# Searching among crystals of space group P3m1 for a chosen bulk modulus

Among 15 crystals of space group P3m1, the aim is one with a bulk modulus of 42 GPa, give or take 6 GPa. The bulk modulus is calculated with PBE in SIESTA for one candidate after another.

For every candidate, the mean nearest-neighbour distance is known from previous calculations:

```
candidate    mean nearest-neighbour distance (Å)
GaAlSb2                                    2.703
Mg3Zn2CdSe6                                2.565
ZnBeS2                                     2.180
Zn3HgSeS3                                  2.420
GaAlP2                                     2.391
NiCu2AuSn4                                 2.623
Zn3BeS4                                    2.272
YScAlN3                                    2.234
Si3Sn                                      2.446
AlIn2Bi3                                   2.881
GaAlAs2                                    2.498
In2BSb2As                                  2.501
ZnHgS2                                     2.440
B2PN                                       1.704
Al3SbAs2                                   2.523
```

Among crystals of space group P3m1, a larger mean nearest-neighbour distance has mostly gone together with a lower bulk modulus in earlier results, and that pattern guides the search.

To begin, In2BSb2As is calculated. Its bulk modulus is 49 GPa.

Since the value is above the target, Al3SbAs2 follows, its mean nearest-neighbour distance of 2.523 Å being larger. It returns 60 GPa.

That result for Al3SbAs2 does not fit the rule of thumb, showing that more than mean nearest-neighbour distance is at play. More candidates remain to be tried. Since the value is above the target, Mg3Zn2CdSe6 follows, its mean nearest-neighbour distance of 2.565 Å being larger. It returns 50 GPa.

Too high, then. Next is NiCu2AuSn4, whose mean nearest-neighbour distance of 2.623 Å is larger, and it yields 89 GPa.

With NiCu2AuSn4, the value drifts away from the target despite the rule of thumb. So mean nearest-neighbour distance is only part of the picture, and the search carries on. Since the value is above the target, AlIn2Bi3 follows, its mean nearest-neighbour distance of 2.881 Å being larger. It returns 34 GPa.

A linear estimate aims at a mean nearest-neighbour distance of about 2.843 Å, and GaAlSb2, at 2.703 Å, is the nearest candidate remaining. It gives 46 GPa.

This is the crystal the search was looking for, found after six runs.